## Determination of the pressure that yields a prescribed lattice parameter a in Si6GeSn (P-42m)

A sequence of runs with LDA in GPAW is carried out to identify the pressure at which the lattice parameter a of Si6GeSn (P-42m) equals 5.527 Å within 0.006 Å. The settings considered here are restricted to 0, 1.5, 3 and 6 GPa.

Starting at 0 GPa, the calculation gives 5.562 Å.

It is known that pressure usually shortens the lattice parameters. With the current value too high, the calculation was therefore repeated at 1.5 GPa, which yielded 5.530 Å.

This lies within the tolerance, and the search was concluded after two runs.